This search uses r2SCAN in VASP to find out at which biaxial strain in the (0001) plane the strain normal to the plane of ZrHfAl4C5 (R3m) comes to -0.278 %, within 0.060 %. For this, the options are -1.5, -0.75, +0.75 and +1.5 %, with nothing outside that list.

We start at +1.5 %, which gives -0.577 %. The current value is too low. It is known that a crystal that is stretched in a plane usually gets thinner across it, so +0.75 % is the sensible next setting. It gives -0.291 %. This is close enough to -0.278 %, and the search ends.